### Steering the band gap of BaSn2PbO6 (P4/mmm) with the strain along [110] under uniaxial stress

This search looks for the strain along [110] under uniaxial stress that gives BaSn2PbO6 (P4/mmm) a band gap of 1.15 eV, within 0.01 eV. Each run is a calculation with vdW-DF-cx in VASP. These calculations start from structures relaxed with r2SCAN. The calculations could be run only at -1.6, -0.8, 0, +0.8 and +1.6 %.

The first run, at 0 %, gives 1.11 eV.

That is too low. A single run does not show which way to go, so a second run follows at +1.6 %. It gives 0.99 eV.

By a linear estimate, the target lies near −0.53 %. The next run uses the closest setting, −0.8 %. It returns 1.15 eV.

The value falls within the tolerance. With three runs, the search is complete.

The runs are gathered in the table that follows. Their order matches the order in which they were made.

```
strain (%)	band gap (eV)
0	1.11
1.6	0.99
-0.8	1.15
```